### Finding a target Drude plasma energy among crystals of space group P3m1

Calculations with PBEsol in GPAW 26.7.0, one candidate at a time, should find which of 10 crystals of space group P3m1 has a Drude plasma energy of 2.897 eV within 0.200 eV. The table below lists the Fermi velocity of every candidate, taken from earlier calculations.

| candidate | mean Fermi velocity (×10⁵ m/s) |
|---|---|
| HfMoPC | 3.2 |
| TiCu | 2.0 |
| RhRu | 4.7 |
| NiAuSnSb | 7.3 |
| HfRuN | 3.7 |
| Al2CuRh | 5.6 |
| TaNbN | 6.5 |
| CuAgPt | 8.6 |
| CuRh | 3.4 |
| NbWSiC | 3.0 |

The choice follows a trend from earlier results for crystals of space group P3m1: those with a higher Fermi velocity mostly have a higher Drude plasma energy. A first calculation for TaNbN yields 5.968 eV. The result lies above the target. We therefore turn to NbWSiC, whose Fermi velocity of 3.0 ×10⁵ m/s is lower, and obtain 3.916 eV. This is too high, so the next candidate has a lower Fermi velocity: TiCu, with 2.0 ×10⁵ m/s. It gives 2.777 eV. So the search ends here, with the crystal it looks for.